We ask at which strain along [110] under uniaxial stress the volume per atom of LaAlO3 (cubic perovskite) reaches 10.67 Å³, within 0.01 Å³. LDA calculations in CP2K answer this. Calculations are available only at 0, +1, +2 and +3 %.

We start at 0 %. This gives 10.50 Å³. The current result is too low. It is known that stretching a crystal usually gives it more volume. The search therefore moves to +2 %, which gives 10.63 Å³. Drawing a straight line through the last two results points to about +2.6 %. At the nearest setting, +3 %, the result is 10.69 Å³. No setting meets the tolerance. The target of 10.67 Å³ lies between the results for +2 % and +3 %, two neighbouring settings. The closer one is +3 %, with 10.69 Å³. A straight line between the two results reaches the target near +2.7 %.